# Target lattice parameter a for InCuSnO4 (Pmc2_1): a search over the pressure

To find the pressure for which the lattice parameter a of InCuSnO4 (Pmc2_1) is 3.172 Å (within 0.003 Å), I ran a series of MACE-MPA-0 calculations in MACE. Only 0, 2.5, 5, 7.5 and 10 GPa can be used as settings.

At 0 GPa, the first calculation yields 3.222 Å. At this point the result was too high. It is known that pressure usually shortens the lattice parameters, so the next run used 2.5 GPa and gave 3.205 Å. A linear estimate from the last two points gives about 7.4 GPa, so I chose the nearest available setting, 7.5 GPa. This yields 3.173 Å. This is within the tolerance of the target, so I stopped the search here.